### Adjusting pressure to reach a target density in HfWO5 (I4mm)

To find the pressure that gives HfWO5 (I4mm) a density of 5.752 g/cm³ (within 0.020 g/cm³), we ran a series of PET-MAD-S 1.6 calculations in UPET 0.3.1. For this question, the choice is limited to 0, 3, 6 and 9 GPa, since those are the only settings at which runs are possible.

Starting at 0 GPa, we obtain 5.499 g/cm³. The current value is too low, and pressure raises the density. This points to 6 GPa as the next setting. The run gives 5.764 g/cm³.

This falls inside the tolerance, so no further runs are needed. In total the search took two runs. An interpolation between the runs places an exact 5.752 g/cm³ at about 5.73 GPa.